# How to tune the strain normal to the plane of GaInCu2O4 (P-3m1) through the biaxial strain in the (10-10) plane

We look for the biaxial strain in the (10-10) plane at which GaInCu2O4 (P-3m1) has a strain normal to the plane of -1.0 %. A result within 0.2 % of this counts as a match. All runs use PBE in VASP. Only the following settings are open to us for calculations: -2, -1, +1 and +2 %. Any answer must come from one of these.

As a starting point we choose -1 %, and the calculation gives 1.0 %.

The value so far is too high. We know that a crystal that is stretched in a plane usually gets thinner across it, so the next setting should lie on the side this points to. We try +1 %, which gives -1.0 %.

With -1.0 % at +1 %, we have met the target of -1.0 %. The search took two runs.